Sought: a crystal, out of 12 crystals that contain silicon, whose minimum direct gap is within 0.100 eV of 2.496 eV. Method: PBEsol. Program: CP2K. One candidate per run. All structures had been relaxed with r2SCAN before these calculations.

Each candidate is listed with its mean atomic mass, which is already known.

```
candidate	structure	mean atomic mass (u)
HfSiO4	R-3m	45.10
ZrSiSn2O6	Amm2	45.27
SiC	wurtzite	20.05
Si7SnC8	P3m1	25.71
Si3Ge2SnN8	C2	32.88
SiGeO4	P2_1/c	27.45
Si3N4	P6_3/m	20.04
SiGe3O8	C2/m	31.16
SiGe2	C2/c	57.78
SiGeO4	P2_1	27.45
Zn2SiSnO6	P2_1/c	37.35
Y2SiGeO7	Cm	35.50
```

Trend for crystals that contain silicon from earlier results: higher mean atomic mass, mostly smaller minimum direct gap. The search follows this trend.

Run 1: SiGeO4 (P2_1), minimum direct gap 4.429 eV.

The value is above the target. The next candidate, HfSiO4, has a higher mean atomic mass (45.10 u) and gives 1.746 eV.

A straight line through the previous two results gives a mean atomic mass of about 40.17 u for the target. Next is Zn2SiSnO6 (37.35 u), the nearest remaining, with 2.079 eV.

Below target, so the next choice is Si3Ge2SnN8, with a lower mean atomic mass of 32.88 u. It yields 2.496 eV.

This is within the tolerance of the target, so this crystal is the one sought.